Screening films that contain sulfur for a target electron affinity

The task is to find, among 16 films that contain sulfur, a crystal with an electron affinity of 3.12 eV. The tolerance is 0.10 eV. The calculations use r2SCAN in VASP, one candidate at a time. All structures had already been relaxed with PBEsol. This is a different method from the one used for the values.

For each candidate, earlier calculations provide the band gap. The table collects these values.

| candidate | crystal structure | film | band gap (eV) |
|---|---|---|---|
| SnPbTeS(11-20) | R3m | 8.6 Å | 1.05 |
| Pb2TeS(110) | P4/mmm | 6.3 Å | 1.13 |
| CdHg2Te2S(010) | – | 14 Å, S at the surface | 0.42 |
| Na2CdSnS4(001) | I-42m | 16.4 Å | 0.93 |
| SrCa4S5(11-20) | R-3m | 4.0 Å | 3.34 |
| Mg3Te2S(11-20) | P3m1 | 6.5 Å | 2.80 |
| Ag2S(100) | Cmcm | 4.6 Å | 2.36 |
| BaSnS2(010) | P2_1/c | 6.0 Å | 2.31 |
| Cd3Se2S(010) | Imm2 | 12.7 Å | 1.71 |
| SnPb2S3(001) | Immm | 12.4 Å | 0.79 |
| Pb4SeS3(10-10) | R-3m | 3.6 Å | 0.95 |
| Bi2Sb2Te3S3(010) | Cm | 4.1 Å | 1.70 |
| Ge5Te4S(010) | Cm | 4.1 Å | 0.69 |
| MgS2(11-20) | R-3m | 9.8 Å | 1.46 |
| SnPbSeS(11-20) | P3m1 | 4.1 Å | 1.68 |
| AgGaS2(110) | I-42d | 4.0 Å | 2.90 |

Earlier results for films that contain sulfur help here. In them, band gap and electron affinity mostly move in opposite directions. The choice of candidate follows from this.

1. We start with Na2CdSnS4(001). The calculation gives 5.53 eV.
2. This is above the target. A larger band gap should help. SrCa4S5(11-20) has a band gap of 3.34 eV, and its result is 1.71 eV.
3. The last two results define a straight line. That line reaches the target at a band gap of about 2.45 eV. Of the candidates left, Ag2S(100) is nearest (2.36 eV). It yields 3.31 eV.
4. This result is too high. A crystal with a larger band gap is tried next. That is Mg3Te2S(11-20), with a band gap of 2.80 eV. It gives 3.09 eV.

The result lies within the tolerance. So this is the crystal sought.